**Screening crystals of three elements for a target volume per atom**

The task was to identify which of 11 crystals of three elements has a volume per atom of 8.107 Å³ within 0.800 Å³. The volume per atom was computed successively for individual candidates with MACE-MPA-0 in MACE 0.3.16. For all candidates, the mean atomic mass is known in advance, as listed below.

| candidate | mean atomic mass (u) |
|---|---|
| TiTaO4 (I4_1md) | 48.8 |
| Hg2Pb3Se5 (C2/m) | 141.8 |
| CrHO2 (Pmn2_1) | 21.3 |
| TiSiGe (Fdd2) | 49.5 |
| BaZrO2 (R3m) | 65.1 |
| TlAgTe (P-6m2) | 146.6 |
| AlRhIr (P3m1) | 107.4 |
| Al5Ga3Au4 (P-43m) | 94.3 |
| Zr2InSi (P6_3/mmc) | 81.3 |
| TaCoMo (P3m1) | 111.9 |
| K3Au3Sb2 (R-3m) | 119.0 |

Earlier results for crystals of three elements show that those with a higher mean atomic mass mostly have a larger volume per atom. This trend was used to guide the choice among the candidates.

1. The search started with BaZrO2, whose volume per atom comes out as 19.870 Å³.
2. To lower the result, we selected a crystal with a lower mean atomic mass: CrHO2, at 21.3 u. Its calculation yields 8.152 Å³.

The result lies within the tolerance, and this crystal is therefore the one sought.